At which strain along [100] under uniaxial stress does the transverse strain of Ta3Si4Ge2 (C2) reach 0.191 %, within 0.030 %? I answer this with PBE calculations in VASP. For this exercise, runs are possible at -2, -1, +1 and +2 % only.

The first calculation is at +2 %. It gives -0.328 %. The current result is too low. I use the fact that a crystal that is stretched in one direction usually shrinks across it to choose the side, and run +1 %. The result is -0.168 %. According to a linear estimate from the last two runs, about -1.2 % should hit the target. The nearest available choice is -1 %. It yields 0.177 %. That is close enough to 0.191 %, and the search ends.